We look among 11 crystals that contain iron for one with a volume per atom of 14.7 Å³, within 0.3 Å³. The volume per atom is calculated for one candidate at a time, with PBE in VASP 6.6.1.

For each candidate, the known mean atomic mass is given below.

| candidate | mean atomic mass (u) |
|---|---|
| Y3Fe6Si2 (Im-3m) | 59.8 |
| Mn8Fe4B (Fd-3m) | 51.8 |
| HoCr2Fe4As6 (Cmcm) | 72.4 |
| MnIn2FeO6 (P-6m2) | 43.6 |
| Fe2Co3Ni3 (P-4m2) | 58.1 |
| BaHfFe2Si2 (P4mm) | 80.6 |
| CaFeCoP2 (I-4m2) | 43.4 |
| ScFe5 (P6/mmm) | 54.0 |
| TbFeGe (P-6m2) | 95.8 |
| Nb8FeCoSi2 (P422) | 76.2 |
| Fe4CoSiB2 (I4/mcm) | 41.5 |

Earlier results for crystals that contain iron show that a higher mean atomic mass mostly goes with a larger volume per atom. This guides the choice.

1. The search begins with TbFeGe, which gives 19.2 Å³.
2. This is too high, so a crystal with a lower mean atomic mass is next: HoCr2Fe4As6, with 72.4 u. It gives 14.8 Å³.

HoCr2Fe4As6 gives 14.8 Å³ and so meets the target of 14.7 Å³ after two runs.